At which pressure does the band gap of Zn2SeS (P3m1) reach 1.444 eV, within 0.005 eV? We answer this with WC calculations in FLEUR. Before these calculations, we relax all crystal structures with PBEsol. Our setup supports runs at 0, 0.5, 1, 1.5 and 2 GPa only.

The search begins at 0.5 GPa, with a result of 1.454 eV. Too high, and with only one run the right direction is unclear, so we probe 1 GPa, which returns 1.479 eV. Since the last step led away from the target, the next run goes to the opposite side, at 0 GPa, and returns 1.429 eV. Between 0 GPa and 0.5 GPa there is no further setting, and the target of 1.444 eV sits between their results. Neither is within the tolerance. The search reports 0.5 GPa as the closest, at 1.454 eV, and estimates by a straight line that the target lies near 0.30 GPa.

The table below lists all runs described above in the order in which they were made.

```
pressure (GPa)  band gap (eV)
0.5                     1.454
1                       1.479
0                       1.429
```